In this exercise, the transverse speed of sound of 8 crystals that contain aluminium is calculated one at a time with PET-MAD-S 1.6 in UPET 0.3.1 until one comes within 0.10 km/s of 1.91 km/s. Each candidate's mean atomic mass is given below. It does not need to be calculated:

| candidate | structure | mean atomic mass (u) |
|---|---|---|
| TaAlC2 | R-3m | 58 |
| MgAlInTe2S2 | C2 | 69 |
| LiAl | Fd-3m | 17 |
| TiAlCuW | F-43m | 81 |
| Al3SbAs2 | P3m1 | 59 |
| ScAl3Ga4P8 | Fmm2 | 41 |
| Al3GaPN3 | P1 | 28 |
| Al2GaSb2As | I-4m2 | 74 |

To pick the next candidate, we use a trend seen in earlier results for crystals that contain aluminium: a higher mean atomic mass mostly comes with a lower transverse speed of sound.

1. The first candidate is Al2GaSb2As, with a transverse speed of sound of 2.67 km/s.
2. The result is too high, so the search moves to a higher mean atomic mass. For TiAlCuW, with 81 u, the value is 1.91 km/s.

The search among the candidates therefore ends with this crystal, whose result lies within the tolerance.